Using PET-MAD-S 1.6 in UPET 0.3.1, we look for a crystal with a surface energy of 0.49 J/m², within 0.02 J/m², among 10 films with (11-20) faces. The candidates are calculated one by one. Earlier calculations give the mean nearest-neighbour distance of each candidate, listed in the table below.

```
candidate          crystal structure    film  mean nearest-neighbour distance (Å)
CdPbTeSe(11-20)                  R3m   6.5 Å                               2.7542
In2AsP(11-20)                    R3m   8.4 Å                               2.5537
Cd2HgTe2Se(11-20)               P3m1   6.7 Å                               2.7034
In5As3P2(11-20)                  R3m   4.3 Å                               2.5389
GeSn2C(11-20)                   P3m1   5.9 Å                               2.1929
MgZnTe2(11-20)                  P3m1  13.4 Å                               2.6593
GaAlAs2(11-20)                   R3m   6.0 Å                               2.4354
Ga2SbAs(11-20)                   R3m   4.2 Å                               2.4691
Pb5Te2S3(11-20)                 R-3m   4.3 Å                               2.7770
Ga3Sb2As(11-20)                 P3m1   6.4 Å                               2.5399
```

We pick candidates with one trend in mind. In earlier results for films with (11-20) faces, a larger mean nearest-neighbour distance mostly came with a lower surface energy. We start with MgZnTe2(11-20). Its surface energy is 0.30 J/m². That is too low, so the next candidate should have a smaller mean nearest-neighbour distance: Ga2SbAs(11-20), with 2.4691 Å. It gives 0.48 J/m². We are within the tolerance now, so the search stops here with this crystal after two runs.